### A search of crystals that contain boron for a given density of states near the Fermi level

Which of 9 crystals that contain boron reaches a density of states near the Fermi level of 0.43 states/eV per atom, within 0.02 states/eV per atom? Candidates are calculated one after another with vdW-DF2 in SIESTA 5.4.2. Structural relaxation was done separately, with PBEsol, before these runs.

The table gives the known mean atomic mass of every candidate.

```
candidate,mean atomic mass (u)
FeNiB2 (Amm2),34.0
CoNiB (Ima2),42.8
AlInIr4B4 (C2/m),95.4
Ni2B (I4/mcm),42.7
LaNiBN (P4/nmm),55.6
Al2GaBSb4 (P3m1),77.7
ZnAlIr4B4 (C2/m),90.4
LaCo2B2 (I4/mmm),55.7
AlCdIr4B4 (C2/m),95.2
```

For crystals that contain boron, earlier results link a higher mean atomic mass to a lower density of states near the Fermi level in most cases. This trend guides which candidate comes next.

First run: Al2GaBSb4, giving 0.04 states/eV per atom. The result is below target. Next is Ni2B, with a lower mean atomic mass of 42.7 u, giving 0.60 states/eV per atom. Linear estimate: mean atomic mass near 53.3 u. The nearest remaining candidate, LaNiBN at 55.6 u, gives 0.44 states/eV per atom. That meets the target within the tolerance. This crystal is the one sought, and the search ends here.